The share of S replaced by Se required for a given band gap of MoTeS (single layer)

Calculations with PBE in PySCF 2.15.1 are used to find the share of S replaced by Se at which the band gap of MoTeS (single layer) comes to 1.09 eV, allowing a deviation of 0.02 eV. Only the settings 0, 25, 50, 75 and 100 % are accessible to calculation.

The first run, at 0 %, gives 0.90 eV.
A value that is too low at the extreme setting used first confines the search to one side. Accordingly, the next run is made at 25 % and gives 1.00 eV.
Drawing a straight line through the two most recent results, one expects the target at roughly 48 %. At 50 %, the nearest setting to this, the value is 1.09 eV.
The deviation from the target is within the tolerance, and the search ends here.